This search runs through 9 crystals of space group Pna2_1 one at a time, calculating the maximum zone-centre phonon frequency without LO shift with PBEsol in VASP 6.6.1, until one gives 661.76 cm⁻¹ within 20.00 cm⁻¹. Previous calculations provide the following mean nearest-neighbour distance for the candidates.

```
candidate  mean nearest-neighbour distance (Å)
MgSiP2                                  2.3108
CdP2                                    2.2917
ZnGeN2                                  1.8992
MgSiN2                                  1.8269
MgGeN2                                  1.9128
BeSiN2                                  1.7463
MgSiAs2                                 2.4121
MgSiSb2                                 2.6290
LiInSe2                                 2.5428
```

The search is guided by earlier results for crystals of space group Pna2_1, in which a larger mean nearest-neighbour distance mostly came with a lower maximum zone-centre phonon frequency without LO shift. For LiInSe2, the first candidate, the maximum zone-centre phonon frequency without LO shift is 351.90 cm⁻¹. The result falls short of the target. Next comes CdP2, whose mean nearest-neighbour distance is smaller at 2.2917 Å. Result: 459.76 cm⁻¹. Fitting a straight line to the last two points places the target near a mean nearest-neighbour distance of 1.8214 Å. MgSiN2, with 1.8269 Å, is nearest among those left and yields 947.47 cm⁻¹. The value is too high. The candidate MgGeN2 has a larger mean nearest-neighbour distance, 1.9128 Å, and its result is 771.77 cm⁻¹. After four runs, the search stops without a result. The target was 661.76 cm⁻¹. The results and the search rule place the mean nearest-neighbour distance of the wanted crystal between 1.9128 Å and 2.2917 Å, and none of the remaining candidates has a mean nearest-neighbour distance in this interval. The nearest value came from MgGeN2, at 771.77 cm⁻¹.